Here we search for one setting. What pressure brings the lattice parameter c of Al2Ni5Pt (R-3m) to 19.8839 Å? We accept any result within 0.0080 Å. The runs use SIESTA 5.4.2 with PBEsol. Runs are possible at 0, 2, 4 and 6 GPa, and at no other setting.

Our starting point is 6 GPa. There the value is 19.7777 Å. Physics tells us that pressure usually shortens the lattice parameters. The value is too low, so we step to 4 GPa. The result is 19.8310 Å. Fit a straight line to the last two points. The target falls at roughly 2.0 GPa. So we run at 2 GPa, the nearest setting. We get 19.8893 Å. That is within the tolerance, so the search ends.